Formation energy among crystals that contain titanium

To find which of 8 crystals that contain titanium came to a formation energy of -0.8966 eV/atom, within 0.0300 eV/atom, candidates were calculated singly in VASP with PBE+D3(BJ). Earlier calculations had given the mean nearest-neighbour distance for each candidate, listed in the table below.

```
candidate,structure,mean nearest-neighbour distance (Å)
ZrTiI8,P2,2.7162
TiPt3Te4Se4,P3m1,2.6226
TiTeSe,Pm,2.6071
TiWSe4,P-6m2,2.5434
TiCdCl6,C2,2.3912
ZrTiBr2N2,Pmm2,2.2599
TiSnSe4,C2/m,2.5983
Ti2ReMoS8,Pmm2,2.3883
```

For crystals that contain titanium, earlier results indicated that the formation energy was mostly higher where the mean nearest-neighbour distance was larger. This rule guided the search.

TiCdCl6 was calculated first. Its formation energy was -1.4439 eV/atom. A candidate with a larger mean nearest-neighbour distance was needed because the result was too low. TiTeSe, with 2.6071 Å, gave -0.8929 eV/atom. With this result the crystal sought was found, and no further candidates were calculated.